# The maximum zone-centre phonon frequency without LO shift of crystals of three elements and the choice of a candidate

Calculations with CHGNet 0.3.0+D3(BJ) in the chgnet package, made for one candidate at a time, are to find which of 10 crystals of three elements has a maximum zone-centre phonon frequency without LO shift of 288 cm⁻¹, within 10 cm⁻¹.

The mean nearest-neighbour distance of every candidate is known from previous calculations and is collected in the following table.

\begin{tabular}{lrr}
\hline
candidate & structure & mean nearest-neighbour distance (Å) \\
\hline
HfSnO4 & Cmmm & 2.075 \\
Mg2PbN2 & P-3m1 & 2.228 \\
CdSnO2 & P4mm & 2.215 \\
Ga3As2N & I-4m2 & 2.236 \\
SrMg2N2 & P-3m1 & 2.262 \\
KNiF3 & cubic perovskite & 2.181 \\
WSeS & P-3m1 & 2.455 \\
Sc2AlN3 & Immm & 2.107 \\
Cd2SeS & P-4m2 & 2.567 \\
ZnCdSe2 & P3m1 & 2.496 \\
\hline
\end{tabular}

The choice of candidates rests on earlier results for crystals of three elements: in these, a larger mean nearest-neighbour distance usually comes with a lower maximum zone-centre phonon frequency without LO shift. The first candidate is Mg2PbN2, whose maximum zone-centre phonon frequency without LO shift comes out as 444 cm⁻¹. The result is too high. The next candidate therefore has a larger mean nearest-neighbour distance: ZnCdSe2, at 2.496 Å, which gives 191 cm⁻¹. Too low a result calls for a smaller mean nearest-neighbour distance. The choice falls on WSeS, whose mean nearest-neighbour distance is 2.455 Å, and it gives 382 cm⁻¹. Across three runs, the search narrowed the mean nearest-neighbour distance of the wanted crystal to the interval from 2.455 Å to 2.496 Å, as the results and the guiding rule require. The candidate list holds no untried crystal in that interval, and the search ends without a result. The closest value obtained was that of WSeS, 382 cm⁻¹.